### Dependence of the band gap of TaNbO5 (P2_1/m) on biaxial strain in the (001) plane

Target: a band gap of 2.172 eV ± 0.008 eV for TaNbO5 (P2_1/m). Setting varied: biaxial strain in the (001) plane. Method: PBE in GPAW. Runs are available only at -0.8, 0, +0.8 and +1.6 %.

Run 1 at 0 %: 2.224 eV.

Above target. A second point at +0.8 % is needed to see the direction and gives 2.274 eV.

From the last two runs, a straight line places the target at roughly -0.83 %, so the nearest available setting, -0.8 %, is run next and gives 2.169 eV.

This is within the tolerance, and the search ends.